### Choosing the pressure at which SrHfAl2O6 (R32) attains a required minimum direct gap

For SrHfAl2O6 (R32), which pressure gives a minimum direct gap of 4.410 eV, within 0.010 eV? We answer this with calculations in VASP 6.6.1, using r2SCAN. The choice of settings is limited to 0, 4, 8 and 16 GPa, and no further values can be calculated.

We begin at 0 GPa, which gives 4.348 eV. With the first run already at an end of the range and its value too low, there was just one direction left to go. Moving that way to 8 GPa gave 4.468 eV. A linear estimate from the last two runs puts the target at roughly 4.1 GPa. We therefore run at 4 GPa, the closest available setting, and obtain 4.411 eV. This is within the tolerance of the target, and the search is complete.